At which biaxial strain in the (010) plane does the density of SiGe8SnC2 (Cm) reach 5.293 g/cm³, within 0.010 g/cm³? Calculations with PET-MAD-S 1.6 in UPET 0.3.1 are used to find it. The available settings are -1.6, -0.8, 0, +0.8 and +1.6 %, and runs at any other setting are not possible.

Starting at 0 % gives 5.352 g/cm³. Value too high. The correction follows from the fact that stretching a crystal usually lowers its density, so +1.6 % is run next and gives 5.228 g/cm³. From the last two runs, a linear estimate gives roughly +0.76 %. The closest setting that can be used is +0.8 %. It yields 5.290 g/cm³. This matches the target within tolerance. Three runs in total.

The table lists every run above in the order of execution.

```
strain (%)  density (g/cm³)
0                     5.352
1.6                   5.228
0.8                   5.290
```